Using ABINIT with G0W0@LDA, we change the strain along [001] under uniaxial stress for ScInN2 (P4/mmm) until its band gap lies within 0.005 eV of 1.303 eV. Geometries come from an earlier relaxation with PBEsol. Calculations are limited to the settings -1.5, -0.75, 0, +0.75 and +1.5 %.

The first run, at 0 %, gives 1.381 eV.

The value is too high, and with only one run the direction is open, so a second run is made at -0.75 %. Result: 1.398 eV.

The last step went the wrong way, so the next run is on the other side, at +0.75 %: 1.342 eV.

From a straight line through the last two points, the target lies at about +1.79 %. At +1.5 %, the nearest available setting, the run gives 1.303 eV.

That meets the target 1.303 eV within the tolerance. Search complete after four runs.

Below are the runs described above, in order of execution.

| strain (%) | band gap (eV) |
|---|---|
| 0 | 1.381 |
| -0.75 | 1.398 |
| 0.75 | 1.342 |
| 1.5 | 1.303 |